**Which strain along [0001] under uniaxial stress gives La2SeO2 (P-3m1) the wanted effective hole mass**

The target is an effective hole mass of 0.92 mₑ for La2SeO2 (P-3m1), with a tolerance of 0.01 mₑ. The setting varied is strain along [0001] under uniaxial stress. Each run is a TPSS calculation in VASP 6.6.1. All calculations start from structures that had been relaxed with PBEsol. The settings that can be computed are -2, -1, 0, +1 and +2 %.

Starting at -2 % gives a value of 1.05 mₑ. The search began at the end of the range. That first value was too high. So the remaining settings all lie on one side. Next comes 0 %, which gives 0.96 mₑ. The last two points, joined by a straight line, meet the target at about +0.9 %. The closest setting on offer is +1 %. There the value is 0.93 mₑ. The search ends here, after three runs. The result is within the tolerance.